For AlGa3In4N8 (P3m1), the biaxial strain in the (11-20) plane is sought at which the volume per atom equals 13.512 Å³, within 0.010 Å³. Calculations with MACE-MPA-0, carried out in MACE, provide the answer. The available settings are restricted to -1.5, -1, -0.5 and 0 %, and no intermediate values can be computed.

The search begins at -1 %, where the value obtained is 13.595 Å³. The value obtained so far is too high. Since stretching a crystal usually gives it more volume, the next run is made at -1.5 %, which gives 13.517 Å³. This value lies within the tolerance, so no further runs are needed.